# Searching among oxygen vacancies in crystals that contain oxygen for a crystal with a chosen defect formation energy

Which of 15 oxygen vacancies in crystals that contain oxygen has a defect formation energy of 6.13 eV, to within 0.10 eV? The defect formation energy is calculated for one candidate after another with PBEsol in VASP.

From earlier calculations, maximum shift of a host atom is already known for each candidate:

| candidate | crystal structure | defect | max. shift of a host atom (Å) |
|---|---|---|---|
| Ti3WO8 | Cmmm | O vacancy (site 3 of 3), cell of 23 atoms | 0.40 |
| Hf2TiSnO8 | Immm | O vacancy (next to 1 Hf, 1 Sn and 1 Ti), cell of 23 atoms | 0.78 |
| IrWO4 | Cmmm | O vacancy (next to 2 Ir and 1 W), cell of 23 atoms | 0.59 |
| Mg5ZnO6 | Cmmm | O vacancy (site 3 of 4), cell of 23 atoms | 0.26 |
| TiSi3O8 | Cmmm | O vacancy (site 3 of 3), cell of 23 atoms | 0.11 |
| ZrTiO4 | I-4m2 | O vacancy (next to 2 Ti and 1 Zr), −1% biaxial strain in the (001) plane, cell of 29 atoms | 0.20 |
| BaSrTi2O6 | Pmm2 | O vacancy (site 1 of 4), cell of 29 atoms | 0.18 |
| SiO2 | P6_322 | O vacancy (site 1 of 2), cell of 35 atoms | 0.63 |
| MgZnRh4O8 | F-43m | O vacancy (next to 3 Rh and 1 Zn), cell of 27 atoms | 0.44 |
| TaNbO5 | Pm | O vacancy (next to 2 Nb), cell of 27 atoms | 0.24 |
| AlGaIn2O6 | Cm | O vacancy (next to 3 In), cell of 29 atoms | 0.43 |
| WMoO6 | P4mm | O vacancy (next to 1 W), cell of 31 atoms | 0.40 |
| ZrHf2NbO8 | Amm2 | O vacancy (site 2 of 6), cell of 23 atoms | 0.28 |
| MgZnCd2O4 | Pm | O vacancy (next to 3 Cd and 1 Mg), cell of 31 atoms | 0.30 |
| MgIn4CdO8 | F-43m | O vacancy (next to 1 Cd and 3 In), cell of 27 atoms | 0.42 |

Guiding the choice is a rule from earlier results for oxygen vacancies in crystals that contain oxygen: as maximum shift of a host atom rises, defect formation energy mostly falls. Starting with the O vacancy in MgZnCd2O4, the calculation gives 2.82 eV. Since the result is too low, the O vacancy in TiSi3O8 is chosen next for its smaller maximum shift of a host atom of 0.11 Å, and it gives 6.15 eV. The search is complete after two runs, since this crystal meets the target.